## Finding the biaxial strain in the (001) plane that gives AlNi (CsCl type) the wanted density

The task is to find the biaxial strain in the (001) plane at which the density of AlNi (CsCl type) reaches 6.298 g/cm³, within 0.005 g/cm³. We answer this with EAM calculations in LAMMPS. Runs can only be done at the following settings: -1.5, -0.75, 0, +0.75 and +1.5 %.

The first run, at 0 %, gives 6.264 g/cm³. We know that stretching a crystal usually lowers its density. With the current value too low, that points towards -1.5 %, and the run there gives 6.300 g/cm³.

The result lies within the tolerance, which completes the search. For the record, interpolation between runs gives about -1.417 % for exactly 6.298 g/cm³.